# How the pressure controls the mean nearest-neighbour distance of La2Ti3ZnO10 (I-4m2)

Using Quantum ESPRESSO 7.5 and PBE, we look for the pressure at which the calculated mean nearest-neighbour distance of La2Ti3ZnO10 (I-4m2) equals 1.956 Å, allowing a deviation of 0.002 Å. You are limited to the settings 0, 4, 8 and 12 GPa, and no runs can be made at values in between.

As a starting point we take 4 GPa, and the result is 1.976 Å. Our current result is too high, and we know that pressure usually brings the atoms closer together. This tells us which side of the range to search, and the next run, with 8 GPa, gives 1.965 Å.

If we draw a straight line through the two most recent results, it meets the target near 11.3 GPa. We therefore run at 12 GPa, the closest setting we can use, and get 1.955 Å. That is close enough to the target of 1.956 Å, and the search stops after three runs.